At what strain along [110] under uniaxial stress does the volume per atom of Ni3Si (Cu3Au type) reach 10.64 Å³, to within 0.01 Å³? We answer this with calculations using PET-OMat-S in UPET 0.3.1. It should be borne in mind that the computations are limited to -2.4, -1.6, -0.8 and 0 %.

The opening run is made at 0 %, and it returns 10.72 Å³. As the current value is too high and stretching a crystal usually gives it more volume, the search moves to -0.8 %. This gives 10.68 Å³. A straight line through the last two runs reaches the target at about -1.60 %. The nearest available setting is -1.6 %, which gives 10.64 Å³. This is within the tolerance, so the search stops here.

The runs described above are listed in the table below, in the order in which they were carried out.

| strain (%) | volume per atom (Å³) |
|---|---|
| 0 | 10.72 |
| -0.8 | 10.68 |
| -1.6 | 10.64 |